Our task is to find, among 14 point defects in crystals that contain aluminium, a crystal whose defect formation energy is 1.33 eV, within 0.20 eV. We use LDA in CP2K and calculate one candidate after another. From earlier calculations we already know the maximum shift of a host atom of each candidate. Here they are:

```
candidate    crystal structure                                                                         defect  max. shift of a host atom (Å)
AlGaSbP                    R3m                                            Ga-on-Al antisite, cell of 28 atoms                            0.0
ScAl3               Cu3Au type                                               N interstitial, cell of 33 atoms                            0.1
AlP                   wurtzite                                             P-on-Al antisite, cell of 36 atoms                            0.1
Al2Ga2Sb3As                 Pm                                     Sb vacancy (site 3 of 3), cell of 31 atoms                            0.9
Al4Te2SeS                 P3m1                                     Al vacancy (site 1 of 4), cell of 31 atoms                            1.0
Al12Sb2AsP9                 Cm                               P-on-Al antisite (site 8 of 8), cell of 24 atoms                            0.1
Al3Co                   P4/mmm                                                   Co vacancy, cell of 31 atoms                            0.1
Al6GaSb2As5                R3m                             As-on-Sb antisite (next to 4 Al), cell of 42 atoms                            0.1
Ti4AlGeC2                P-6m2  Al-on-Ge antisite, −1.2% biaxial strain in the (0001) plane, cell of 32 atoms                            0.0
AlGa2BAs4                 P3m1                               B-on-Ga antisite (site 1 of 2), cell of 32 atoms                            0.3
Al2CdSnO6                P-3m1                                     O vacancy (next to 3 Al), cell of 29 atoms                            0.3
Al3BAs2P2                 P3m1                                     P vacancy (next to 4 Al), cell of 31 atoms                            0.3
Al5InAs6                  P3m1                              In-on-Al antisite (site 4 of 5), cell of 48 atoms                            0.1
MgAlGaO4                   R3m                                            Al-on-Ga antisite, cell of 28 atoms                            0.1
```

To choose well, we use what earlier results show for point defects in crystals that contain aluminium, namely that a larger maximum shift of a host atom mostly comes with a higher defect formation energy. We start with the Ga-on-Al antisite in AlGaSbP. Its defect formation energy comes out as 0.38 eV. That is too low, so next we try a crystal with a larger maximum shift of a host atom: the N interstitial in ScAl3, whose maximum shift of a host atom is 0.1 Å. It gives −1.20 eV. This time the rule of thumb did not work: the result for the N interstitial in ScAl3 moved away from the target. Other things besides the maximum shift of a host atom matter, and the search goes on. We are below the target, which points to a larger maximum shift of a host atom. The next candidate is the B-on-Ga antisite in AlGa2BAs4, with a maximum shift of a host atom of 0.3 Å, and it gives 1.24 eV. We have found our crystal, so the search is finished.